Which biaxial strain in the (0001) plane gives KSbN2O8 (R-3) a volume per atom of 12.15 Å³? We accept results within 0.04 Å³. The calculations use Quantum ESPRESSO with PBE. The choice is limited to -3, -1.5, 0, +1.5 and +3 %. A run at a setting in between is not possible.

We begin with +3 % and obtain 12.71 Å³. From physics we know that stretching a crystal usually gives it more volume. The current value is too high, so we move to +1.5 %. The result is 12.53 Å³. We draw a straight line through the last two results. It meets the target near −1.7 %. We run at −1.5 %, the closest setting, and get 12.17 Å³. It is within the tolerance. So three runs were enough to reach the target.